# Finding the pressure that gives CdSnO2 (P4mm) the wanted band gap

Calculations with ABINIT at the PBE+D3(BJ) level are employed to determine the pressure at which the band gap of CdSnO2 (P4mm) equals 0.430 eV within 0.009 eV. Calculations are available only at 0, 0.5, 1 and 2 GPa, so the answer has to be drawn from these settings.

The search begins at 0 GPa, where the result is 0.529 eV. A value that is too high at the very end of the range leaves only the settings on one side to be tried, and the search accordingly moved to 1 GPa, where the result was 0.427 eV. The result is therefore close enough to the target, and the search concluded after two runs. Exactly 0.430 eV would, by interpolation between the runs, be attained near 0.971 GPa.